Dependence of the volume per atom of CuCSN (R3m) on the share of Cu replaced by Ag

Which share of Cu replaced by Ag brings the volume per atom of CuCSN (R3m) to 22.76 Å³, within 0.30 Å³, was established by successive r2SCAN calculations with the unnamed code. Only the settings 0, 33.3, 66.7 and 100 % can be examined, as the runs are restricted to these values.

A first run at 66.7 % produces 20.52 Å³. This is too low, and a single run does not show in which direction to move, so a second calculation is made at 100 %. It gives 22.71 Å³. This lies within the tolerance, and the search ended there.